## Screening crystals that contain caesium for a target band gap

Question: which of 12 crystals that contain caesium has a band gap of 8.26 eV, within 0.20 eV? The band gap is calculated with PBE0@PBE in GPAW 26.7.0, one candidate at a time. The geometries used here were relaxed with PBE beforehand.

Known mean atomic mass of the candidates:

| candidate | mean atomic mass (u) |
|---|---|
| CsTlPb2F6 (R3) | 87 |
| Cs2Ca2Br3Cl3 (P-6m2) | 69 |
| CsClO4 (F-43m) | 39 |
| Cs2SnCl6 (Fm-3m) | 66 |
| CsPbF3 (cubic perovskite) | 79 |
| CsGeI3 (P4/mbm) | 117 |
| CsNbO3 (Amm2) | 55 |
| Cs2Se3 (Cmc2_1) | 101 |
| CsSrCl3 (P1) | 65 |
| Cs2NaInF6 (Fm-3m) | 52 |
| CsSnI3 (P4/mbm) | 126 |
| Cs2NaYCl6 (Fm-3m) | 59 |

Among crystals that contain caesium, those whose mean atomic mass is higher have mostly shown a smaller band gap in earlier results. The search uses this as a guide.

1. The search starts with CsTlPb2F6, which gives 5.27 eV.
2. To go up, the next choice is Cs2NaInF6, whose mean atomic mass of 52 u is lower. It gives 8.29 eV.

The result meets the target of 8.26 eV, which ends the search with this crystal.